The aim is to find the biaxial strain in the (001) plane at which Ni3RuSi2Ge2 (Pm) has a volume per atom of 13.336 Å³, within 0.020 Å³. Each run is a PBE calculation in CP2K. The available settings are -3, -2, -1 and 0 %, and runs at any other setting are not possible.

A first calculation at 0 % yields 13.469 Å³. The result so far is too high, and stretching a crystal usually gives it more volume. This points to -2 %. Result: 13.184 Å³.

A straight line through the last two runs reaches the target at about -0.9 %. The nearest available setting is -1 %, which gives 13.325 Å³. This matches the target within tolerance. Three runs in total.